**Finding a crystal with a target Debye temperature among crystals of four elements**

We screen 13 crystals of four elements for a Debye temperature of 286 K, allowing 10 K, with sequential PET-OMat-S+D3(BJ) calculations in UPET 0.3.1. The following table collects the volume per atom of each candidate as obtained in earlier calculations.

| candidate | volume per atom (Å³) |
|---|---|
| GaCuW2O8 (P2) | 11.0 |
| Ga4B2Sb3As3 (P3m1) | 22.5 |
| Y2Ni2SiTe (R3m) | 19.3 |
| Si2Ge3SnN8 (Pm) | 12.4 |
| ZrTiCo2As2 (P-4m2) | 15.1 |
| Mg3SiSn2N6 (P31m) | 12.8 |
| Cd2Ge2AsP3 (C2) | 23.0 |
| Zn2BeSe2S (Imm2) | 19.5 |
| AlIn3Sb2P2 (Amm2) | 28.5 |
| AlGaSbAs (Pm) | 25.9 |
| AlIn3Sb3P (R3m) | 30.9 |
| BeCd2Te2Se (P3m1) | 28.1 |
| Al5Ga3Sb3As5 (Cm) | 25.1 |

The choice of candidates follows a trend seen in earlier results for crystals of four elements. In these, a larger volume per atom usually comes with a lower Debye temperature.

Our first calculation, for Cd2Ge2AsP3, gives 307 K.

To bring the value down, we move to Al5Ga3Sb3As5, which has a larger volume per atom (25.1 Å³). Its result is 314 K.

Al5Ga3Sb3As5 departs from the expected trend and moves the value away from the target. Other factors than the volume per atom play a role, and the search continues. A larger volume per atom should lower the result, so we calculate AlGaSbAs, with 25.9 Å³, and find 292 K.

With this result inside the tolerance, the search identifies this crystal and concludes after three runs.